Finding the pressure at which GeSnPb2 (P3m1) reaches a target mean nearest-neighbour distance

The question here is the pressure at which the mean nearest-neighbour distance of GeSnPb2 (P3m1) comes to 2.7450 Å, within 0.0030 Å. It is answered by calculations with r2SCAN in VASP. Calculations can be done at 0, 1, 2 and 3 GPa and at no other setting.

The search begins at 0 GPa, with a result of 2.8066 Å.
It is known that pressure usually brings the atoms closer together. With the current value too high, the search continues at 2 GPa, which yields 2.7650 Å.
The last two runs, joined by a straight line, point to about 3.0 GPa. At 3 GPa, the nearest setting available, the result is 2.7464 Å.
With this value the target of 2.7450 Å is met, and no further run is needed.